To find where the volume per atom of CsNiCl3 (P6_3/mmc) comes to 26.11 Å³, within 0.03 Å³, we vary the strain along [0001] under uniaxial stress and calculate each setting with PBEsol+U in VASP 6.6.1. We can compute the crystal only at -1.2, 0, +1.2 and +2.4 %.

A first calculation at 0 % yields 25.66 Å³. So far the result is too low, and physics points the way: stretching a crystal usually gives it more volume. The search therefore tries +1.2 % and obtains 25.89 Å³. A linear estimate from the last two results points to about +2.3 %. We run the closest setting, +2.4 %, and get 26.11 Å³. This result lies close enough to the target of 26.11 Å³, and the search ends after three runs.